## Screening crystals of space group P-6m2 that contain nitrogen for a target density

Among 13 crystals of space group P-6m2 that contain nitrogen, we look for a density of 11.0 g/cm³, within 0.4 g/cm³, and run LDA in GPAW on one candidate at a time. For every candidate, we know the mean atomic mass in advance, as the table shows.

| candidate | mean atomic mass (u) |
|---|---|
| AlBAsN | 31.7 |
| TiTa2N3 | 75.3 |
| HfCrN2 | 64.6 |
| Y2BrNF2 | 51.6 |
| MgSiN2 | 20.1 |
| AlBSbN | 43.4 |
| La2ZrS2N2 | 65.9 |
| CdSiN2 | 42.1 |
| ZrHfN2 | 74.4 |
| NbW2CN2 | 83.4 |
| WMoN2 | 77.0 |
| W2MoN3 | 84.3 |
| TiMoN2 | 43.0 |

Among crystals of space group P-6m2 that contain nitrogen, a higher mean atomic mass mostly goes with a higher density, according to earlier results. The search uses this to pick the next candidate. We begin with Y2BrNF2, which gives 5.2 g/cm³. The value falls short, so we move to WMoN2, with a higher mean atomic mass of 77.0 u. It returns 13.1 g/cm³. From a linear estimate, the target lies at a mean atomic mass of about 70.2 u. Among the candidates left, ZrHfN2 is closest with 74.4 u, giving 10.9 g/cm³. This crystal meets 11.0 g/cm³, and the search concludes.